Screening crystals that contain tin by band gap

Question: which of 9 crystals that contain tin has a band gap of 1.375 eV, within 0.100 eV? We calculate the band gap one candidate at a time, using LDA in SIESTA 5.4.2. The crystal structures were relaxed beforehand with PBE. We list the mean atomic mass of each candidate, which is already known.

| candidate | structure | mean atomic mass (u) |
|---|---|---|
| MgZnSn2O6 | Pmc2_1 | 42 |
| GeSn2C | P3m1 | 81 |
| TiSnPb2O6 | P4/mmm | 68 |
| GeSn | R-3m | 96 |
| Si3Ge3Sn2C2 | R3m | 56 |
| Si3Sn | P-3m1 | 51 |
| Sr3ZrSn2O9 | P-3m1 | 49 |
| MgSi2SnO7 | C2 | 28 |
| ZrSnSe2S2 | P222_1 | 72 |

For crystals that contain tin, earlier results link mean atomic mass and band gap. As the mean atomic mass rises, the band gap usually falls. The choice follows that link.

For Si3Sn, the first candidate, we get 0.000 eV. This is too low. So we pick a crystal with a lower mean atomic mass: MgSi2SnO7, at 28 u. It gives 3.090 eV. The last two results suggest, by a straight line, a mean atomic mass of about 41 u. Among those left, MgZnSn2O6 is nearest with 42 u. It yields 1.314 eV. The result is close enough to the target. So this crystal is the one we wanted.